This section describes a search among 12 crystals of space group P-6m2 for one whose elastic constant C13 equals 35.06 GPa, within 6.00 GPa. Each candidate is calculated individually with PET-OMat-S in UPET 0.3.1. The mean nearest-neighbour distance of each candidate is known from earlier calculations and is listed below.

```
candidate   mean nearest-neighbour distance (Å)
Ta2Nb3P5                                   2.55
Rb2HfCdTe4                                 2.99
TiWSN                                      2.23
CoNi2Pd                                    2.49
Cu6PtIr                                    2.60
LiGd2ZnIn2                                 2.96
NiRu3                                      2.60
BaSc2Zr                                    3.22
SrAlSn                                     2.96
AgSn3                                      3.10
ScNbFe4                                    2.56
RbBa2PCl2                                  3.27
```

In earlier results for crystals of space group P-6m2, those with a larger mean nearest-neighbour distance have mostly shown a lower elastic constant C13. The search makes use of this relation when selecting candidates.

The search begins with Rb2HfCdTe4. Its elastic constant C13 is calculated to be 6.79 GPa. This is too low, so a crystal with a smaller mean nearest-neighbour distance is chosen next: LiGd2ZnIn2, with a mean nearest-neighbour distance of 2.96 Å. It gives 32.28 GPa. With this result the search is complete after two runs. The crystal matches 35.06 GPa within the tolerance.